**PtIrSi2 (Pmn2_1): density against biaxial strain in the (001) plane**

We search for the biaxial strain in the (001) plane that brings the density of PtIrSi2 (Pmn2_1) to 12.66 g/cm³. The tolerance is 0.03 g/cm³. All runs use PET-OMat-S in UPET. The runs are limited to -2, -1, 0, +1 and +2 %.

The search begins with a run at -1 %, which gives 12.51 g/cm³.

The value so far is too low. We know that stretching a crystal usually lowers its density. This points to -2 % as the next setting. It gives 12.65 g/cm³. The run at -2 % gives 12.65 g/cm³, which meets the target of 12.66 g/cm³. The search took two runs.